Calculations with VASP 6.6.1 at the PBE+D3(BJ) level were carried out candidate by candidate to find which of 9 sheets that contain yttrium has an ionisation energy of 6.409 eV within 0.080 eV.

Table entries below give the band gap of each candidate as known from earlier calculations.

```
candidate                 form  band gap (eV)
YBiI6                 2 layers          2.967
GdYBr6                2 layers          2.278
YScCl6            single layer          4.156
LuYCl6                2 layers          4.941
YIO               single layer          3.525
Y2Te2Se    parallel, Te over Y          0.655
YBr3                  3 layers          3.748
YCl3              single layer          5.001
Y2Se3                 3 layers          1.705
```

In earlier results for sheets that contain yttrium, crystals with a larger band gap mostly had a higher ionisation energy as well, which guides the selection here.

1. We began with YCl3, whose ionisation energy comes out as 8.341 eV.
2. As the result is too high, GdYBr6 was taken next because of its smaller band gap, 2.278 eV, and it gives 7.392 eV.
3. The value lies above the target, and the next candidate, Y2Te2Se, has a smaller band gap of 0.655 eV. It yields 5.642 eV.
4. A linear estimate from the last two results places the target near a band gap of 1.366 eV. The closest remaining candidate is Y2Se3, with 1.705 eV. It gives 6.443 eV.

This matches the target of 6.409 eV within the tolerance, so this crystal is the one in question.